The aim is to find the pressure that gives Ge5C3 (Amm2) a volume per atom of 14.99 Å³, to within 0.10 Å³. We run calculations with PBE in GPAW to find it. The runs are limited to 0, 5, 10 and 15 GPa.

The first run is at 0 GPa. It gives 15.31 Å³. The value so far is too high. We know that pressure lowers the volume per atom. So the next run used 5 GPa. It gave 14.62 Å³. Between 0 GPa and 5 GPa there is no other setting. The target of 14.99 Å³ lies between their results, but neither is within the tolerance. The closest is 0 GPa, with 15.31 Å³. A linear estimate gives about 2.3 GPa.